At which biaxial strain in its plane does WMoS4 (single layer) attain a film height of 3.11 Å, within 0.01 Å? The question was addressed by a series of PET-OMat-S calculations in UPET 0.3.1. Of all conceivable settings, runs are possible only at 0, +1, +2 and +4 %.

The first setting tested was 0 %, giving 3.13 Å. The first run was made at the extreme end of the available settings, and its result was too high. Only settings on one side therefore remain, and +2 % was taken next. It gave 3.09 Å.

Joining the last two results by a straight line puts the target at roughly +1.0 %. At +1 %, the nearest available setting, the result was 3.11 Å. The required value of 3.11 Å is reproduced within the tolerance. No further settings were tried.